Aim of these runs: find the biaxial strain in its plane at which the band gap of ZrHf2Se6 (single layer) comes to 0.81 eV within 0.04 eV. Method: PBE, program: FLEUR. Before these calculations I had relaxed all crystal structures with PBEsol. I can only run the calculations at -3, -1.5, 0, +1.5 and +3 %.

I start at +1.5 %, which gives 0.62 eV. The value is below the target, but one point is not enough to know which way to go. At -1.5 % I get 0.22 eV. The linear estimate from the last two runs is about +2.9 %. Nearest setting available: +3 %. Result: 0.80 eV. That is inside the tolerance, and I need no further runs.